Which of 13 crystals of space group R-3m has a density of 4.63 g/cm³, within 0.20 g/cm³? We calculate the density one candidate at a time with PBEsol+D3(BJ) in GPAW 26.7.0. The table below gives the known mean atomic mass of every candidate.

| candidate | mean atomic mass (u) |
|---|---|
| B6O | 11.55 |
| LiGaO2 | 27.17 |
| ZnPbS2 | 84.17 |
| B6As | 19.97 |
| B6Sb | 26.66 |
| Na2BrCl | 40.33 |
| NaInCl4 | 46.60 |
| NaHF2 | 15.50 |
| Sb2Te3 | 125.26 |
| B6Bi | 39.12 |
| B6P | 13.69 |
| AgHF2 | 36.72 |
| NaInS2 | 50.48 |

For crystals of space group R-3m, earlier results show that the density is mostly higher where the mean atomic mass is higher. We let this guide the search. For ZnPbS2, the first crystal calculated, the density is 7.14 g/cm³. The value is above the target. A lower mean atomic mass is therefore sought, and AgHF2 (36.72 u) is calculated next, giving 4.49 g/cm³. That matches the target within the tolerance. This crystal is the one we were looking for.